**Searching among crystals that contain silicon for a chosen minimum direct gap**

This search asks which of 13 crystals that contain silicon reaches a minimum direct gap of 6.30 eV, with a tolerance of 0.20 eV. The calculations use BLYP in Quantum ESPRESSO and treat the candidates one by one. For these calculations we started from crystal structures that had been relaxed with r2SCAN. For each candidate the mean atomic mass is known in advance, as the following table shows.

```
candidate,structure,mean atomic mass (u)
CaLi2SiO4,I-42m,18.3
Zr2Si3C5,P3m1,32.7
SiO2,C222_1,20.0
Na2CaSiO4,I-42m,22.3
HfSiO4,I4_1/amd,45.1
K2CaSiO4,I-42m,26.3
SiSn,I2_12_12_1,73.4
SiGe,I2_12_12_1,50.4
HfSiS4,I4_1/amd,55.8
Si11Sn,Cm,35.6
Hf2Si3C5,P3m1,50.1
Ge2SiN4,P2_1/m,32.8
Ti2Si3C5,P3m1,24.0
```

Earlier results for crystals that contain silicon show that those with a higher mean atomic mass mostly have a smaller minimum direct gap, and we can use this to guide our choice. Our first choice is Hf2Si3C5. Its minimum direct gap turns out to be 1.50 eV. That falls short of the target, so we move to a lower mean atomic mass and calculate CaLi2SiO4 (18.3 u). The result is 6.23 eV. That is close enough to 6.30 eV, which makes this crystal the one we wanted. We needed two runs to find it.